Finding a wanted minimum direct gap among crystals that contain magnesium

The task is to find which of 8 crystals that contain magnesium has a minimum direct gap of 1.600 eV, within 0.040 eV. The minimum direct gap is calculated for one candidate at a time, with revPBE in GPAW 26.7.0. Before these calculations, the structures had been relaxed with PBE.

Known values of the mean atomic mass for the candidates are these.

| candidate | structure | mean atomic mass (u) |
|---|---|---|
| MgSiN2 | Pna2_1 | 20.10 |
| Y2MgSe4 | spinel | 74.00 |
| Mg2WGeO6 | R3 | 40.11 |
| MgPbSeS | Pmm2 | 85.63 |
| MgZnCd2Se4 | I-4 | 78.80 |
| Mg3Cd3Se5S | P3m1 | 69.76 |
| Mg2ZnCdSe4 | Pm | 67.79 |
| MgZnGe2O6 | Pmc2_1 | 33.09 |

Earlier results for crystals that contain magnesium show a trend. Those with a higher mean atomic mass mostly have a smaller minimum direct gap. This guides the choice. The rule applies only to crystals that contain magnesium. The search starts with MgZnGe2O6. The result is 2.319 eV. The result is above the target. So a crystal with a higher mean atomic mass comes next: Mg2WGeO6, at 40.11 u. It yields 2.008 eV. The result is too high. Next comes Mg3Cd3Se5S, with a higher mean atomic mass of 69.76 u. Its value is 1.217 eV. Too low. The next pick is Mg2ZnCdSe4, whose mean atomic mass is lower, at 67.79 u. The result is 1.627 eV. It matches the target of 1.600 eV. The search stops after four runs.